Among 14 lanthanum-doped crystals, one is sought whose change in volume per atom lies within 0.2 % of 2.2 %. Candidates are calculated one after the other, using PBE in GPAW 26.7.0.

Earlier calculations provide these values of the distance to the site's neighbours:

```
candidate   crystal structure                                                              defect  mean distance to neighbours (Å)
BaTi2As2O              P4/mmm                                          La-doped, cell of 24 atoms                             3.81
CeB6                    Pm-3m                                          La-doped, cell of 28 atoms                             3.03
ZrSiC2                 P6_3mc                                          La-doped, cell of 32 atoms                             2.36
Ba3SrS4                 Pm-3m                                          La-doped, cell of 32 atoms                             3.03
BaCuRuAs2               I-4m2                                          La-doped, cell of 25 atoms                             3.36
BaSi2               CdI2 type                                          La-doped, cell of 27 atoms                             3.25
RbCu4S3                P4/mmm                                          La-doped, cell of 32 atoms                             3.57
SrIn2P2              P6_3/mmc                                          La-doped, cell of 30 atoms                             3.03
CaCeZr2O7                Imma                                          La-doped, cell of 44 atoms                             2.46
MgZnO2                   P3m1  La-doped, −1% biaxial strain in the (0001) plane, cell of 36 atoms                             2.27
BaSrZn2Ge2              P-6m2                                          La-doped, cell of 24 atoms                             3.46
SrC2                   I4/mmm                                          La-doped, cell of 24 atoms                             2.85
SrAlGaTe4                I222                                          La-doped, cell of 28 atoms                             3.42
Li                        bcc                                          La-doped, cell of 54 atoms                             3.27
```

Among lanthanum-doped crystals, those with a larger distance to the site's neighbours mostly have a smaller change in volume per atom. The search uses this as a guide.

The search starts with La-doped CeB6. The result is 0.7 %. Too low. La-doped SrC2 is chosen next for its smaller distance to the site's neighbours of 2.85 Å. The result is -2.3 %. The run for La-doped SrC2 went the wrong way. The distance to the site's neighbours evidently does not settle the outcome by itself. As the result is too low, La-doped MgZnO2 is taken next, its distance to the site's neighbours of 2.27 Å being smaller. The calculation gives 2.7 %. Linear estimate from the last two results: distance to the site's neighbours of about 2.33 Å. Nearest remaining candidate: La-doped ZrSiC2, at 2.36 Å. Result: 2.2 %. The crystal meets the target. No further candidates are needed.